### Picking a crystal by its Young's modulus from crystals that contain tungsten

Suppose we need a Young's modulus of 150.55 GPa, within 10.00 GPa, and have 11 crystals that contain tungsten to choose from. Using PET-MAD-S 1.6 in UPET 0.3.1, we calculate the Young's modulus of one candidate after another.

Here is the formation energy of each candidate, as found in earlier calculations.

\begin{tabular}{lr}
\hline
candidate & formation energy (eV/atom) \\
\hline
Al2W4CN (P-3m1) & -0.045 \\
RuWGe2 (Heusler) & 0.195 \\
Ta2WGe6 (C222) & -0.061 \\
W3MoSi8 (Immm) & -0.349 \\
Ta2NbW5 (I4/mmm) & -0.066 \\
VWSi2 (Pmmm) & -0.053 \\
TaW2SiGe5 (Cm) & 0.000 \\
W3Mo2Si10 (Fmmm) & -0.374 \\
TiCu4W3 (I4mm) & 0.216 \\
VW2CN2 (P3m1) & -0.526 \\
TaNbW6Si6Ge2 (Fmm2) & 0.102 \\
\hline
\end{tabular}

Among crystals that contain tungsten, a higher formation energy mostly goes with a lower Young's modulus, according to earlier results. This helps us choose. First comes Ta2NbW5: 219.23 GPa. The result is above the target, so we move to a higher formation energy. The crystal TaNbW6Si6Ge2, at 0.102 eV/atom, gives 149.99 GPa. This is the crystal we were looking for.